Using the unnamed code with r2SCAN, candidates from 13 crystals of four elements are calculated one by one until the minimum direct gap matches 3.41 eV within 0.10 eV.

For each candidate, the formation energy was obtained in earlier calculations. The values are collected here.

```json
[
  {"candidate": "Sr2HfSnO6 (P4/mmm)", "formation energy (eV/atom)": -3.0395},
  {"candidate": "Mg3ZnGe2O8 (R-3m)", "formation energy (eV/atom)": -2.3550},
  {"candidate": "AlGa2In3P6 (Cm)", "formation energy (eV/atom)": -0.4555},
  {"candidate": "ScAlSb2O6 (R3m)", "formation energy (eV/atom)": -2.3905},
  {"candidate": "SrMg2AsP (P4mm)", "formation energy (eV/atom)": -1.0161},
  {"candidate": "KNbWO6 (Imma)", "formation energy (eV/atom)": -2.5773},
  {"candidate": "SrZrAl2O6 (I-42m)", "formation energy (eV/atom)": -3.3012},
  {"candidate": "NaLaZr2O6 (Fm-3m)", "formation energy (eV/atom)": -3.3327},
  {"candidate": "AlIn5As2P4 (P3m1)", "formation energy (eV/atom)": -0.2397},
  {"candidate": "ZrSnPb2O6 (P4/mmm)", "formation energy (eV/atom)": -2.1120},
  {"candidate": "Zr2SnPbO6 (Pmm2)", "formation energy (eV/atom)": -2.6578},
  {"candidate": "NaLiCu2Se2 (Immm)", "formation energy (eV/atom)": -0.6217},
  {"candidate": "ZnAg2SnS4 (I-42m)", "formation energy (eV/atom)": -0.4984}
]
```

Earlier results for crystals of four elements show that those with a higher formation energy mostly have a smaller minimum direct gap, and this guides the choice.

As a first candidate, ZrSnPb2O6 gives 2.94 eV.

Too low. A lower formation energy is needed, so KNbWO6 (-2.5773 eV/atom) is next, giving 3.39 eV.

Here the search ends, since this is the crystal we wanted.